**Finding the share of Y replaced by Ga that gives Y2O3 (R-3c) a target mean nearest-neighbour distance**

Calculations with PBE in the unnamed plane-wave code are used to find out at which share of Y replaced by Ga the mean nearest-neighbour distance of Y2O3 (R-3c) equals 2.028 Å, to within 0.010 Å. Calculations are possible at 0, 25, 50, 75 and 100 %. Settings in between these values are not covered.

The first run, at 75 %, gives 1.984 Å. The value is too low. Since one run alone does not tell which direction raises it, a second run follows at 100 %, giving 1.952 Å. A straight line through the last two runs reaches the target at about 41 %. The nearest available setting is 50 %, which gives 2.021 Å. That is close enough to the target of 2.028 Å, and the search stops after three runs.